The task is to find, among 8 crystals that contain arsenic, one with a maximum zone-centre phonon frequency without LO shift of 330 cm⁻¹ within 5 cm⁻¹. Candidates are calculated one by one with SevenNet-l3i5 in SevenNet.

Each candidate's volume per atom, as found in earlier calculations, appears in the table below.

| candidate | volume per atom (Å³) |
|---|---|
| Al4AsP3 (P-4m2) | 21.40 |
| Al2AsP (R-3m) | 17.26 |
| Al2BSb2As (P3m1) | 24.03 |
| Li2Hg2Sn2Sb3As (Fmm2) | 29.39 |
| In4AsP3 (P-4m2) | 27.18 |
| Ga4AsP3 (P-4m2) | 21.47 |
| AlGa5AsN5 (Cm) | 13.12 |
| GaInAsN (P3m1) | 19.65 |

For crystals that contain arsenic, earlier results link a larger volume per atom to a lower maximum zone-centre phonon frequency without LO shift in most cases. The choice of the next candidate follows this trend.

1. The first candidate is Li2Hg2Sn2Sb3As, with a maximum zone-centre phonon frequency without LO shift of 222 cm⁻¹.
2. The value is too low. With a smaller volume per atom of 27.18 Å³, In4AsP3 is next and gives 329 cm⁻¹.

The result lies within the tolerance, so this crystal is the one sought. The search took two runs.